The search is among 13 films that contain indium. The target is a surface energy of 1.32 J/m², within 0.08 J/m². Calculations are made singly, with r2SCAN+D3(BJ)-ATM in the unnamed plane-wave code. Values of mean nearest-neighbour distance from earlier calculations are available for all candidates. They are shown here.

| candidate | crystal structure | film | mean nearest-neighbour distance (Å) |
|---|---|---|---|
| Y2ScInN4(010) | C2/m | 5.0 Å | 2.19 |
| AlGaIn4As6(010) | Cm | 18.9 Å | 2.51 |
| AlGa4InN6(010) | Cm | 9.8 Å | 1.90 |
| GaIn4P5(11-20) | R3m | 4.1 Å | 2.43 |
| ScInN2(110) | P4/mmm | 6.9 Å | 2.24 |
| In4CdSb4S(11-20) | R3m | 4.5 Å | 2.68 |
| In2AgAsSe2(100) | I-4m2 | 6.4 Å | 2.59 |
| AlInSbAs(11-20) | P3m1 | 19.7 Å | 2.54 |
| ScIn2Cu3O6(010) | C2/m | 9.8 Å | 1.89 |
| Al2GaInN4(100) | I-4 | 11.4 Å | 1.88 |
| Ga2InAs3(100) | Imm2 | 6.1 Å | 2.47 |
| GaInF6(11-20) | R-3 | 10.3 Å | 1.88 |
| Sc4InN5(110) | I4/mmm | 9.1 Å | 2.20 |

It has been found for films that contain indium that, where the mean nearest-neighbour distance is larger, the surface energy is mostly lower. This guides the search.

1. For In4CdSb4S(11-20), taken first, a surface energy of 0.41 J/m² is found.
2. Too low a value is found. Next comes GaIn4P5(11-20), whose mean nearest-neighbour distance is smaller, at 2.43 Å. The result is 0.68 J/m².
3. This is too low. So a crystal with a smaller mean nearest-neighbour distance is taken next: Sc4InN5(110), with 2.20 Å. It gives 1.44 J/m².
4. The target is placed at a mean nearest-neighbour distance of about 2.24 Å by a straight line. The nearest candidate left is ScInN2(110), with 2.24 Å. It gives 1.31 J/m².

The target of 1.32 J/m² is met by this crystal. The search stops here.